Question: which of 12 films with (010) faces that contain sulfur has an ionisation energy of 6.27 eV, within 0.05 eV? The ionisation energy is calculated with PBE in GPAW 26.7.0, one candidate at a time.

The candidates and their mean nearest-neighbour distance, taken from earlier calculations:

| candidate | crystal structure | film | mean nearest-neighbour distance (Å) |
|---|---|---|---|
| Zn4TeSeS2(010) | Cm | 6.1 Å | 2.365 |
| GeSnS2(010) | Cm | 4.0 Å | 2.500 |
| Cs2Rb2Se3S3(010) | Cm | 8.0 Å | 2.710 |
| Pb5Se2S3(010) | Immm | 6.1 Å | 2.744 |
| SnS(010) | Pnma | 6.0 Å | 2.508 |
| Ge2TeS(010) | Cm | 8.1 Å | 2.527 |
| Ga2S3(010) | Cc | 9.8 Å | 2.266 |
| Na2LaLuS4(010) | C2/m | 10.1 Å | 2.716 |
| Zn2BeTeS2(010) | Imm2 | 7.8 Å | 2.283 |
| Au2S3(010) | Fdd2 | 7.2 Å | 2.324 |
| BaSeS(010) | Cc | 4.9 Å | 2.523 |
| Li2ScBiS4(010) | C2/m | 7.6 Å | 2.434 |

Among films with (010) faces that contain sulfur, a larger mean nearest-neighbour distance mostly goes with a lower ionisation energy, according to earlier results. The choice of the next candidate follows this trend.

First, Ge2TeS(010) is calculated, giving 4.94 eV.

The result is too low. Ga2S3(010), with a smaller mean nearest-neighbour distance of 2.266 Å, follows and gives 6.24 eV.

This crystal satisfies the tolerance for the target value 6.27 eV, which ends the search after two runs.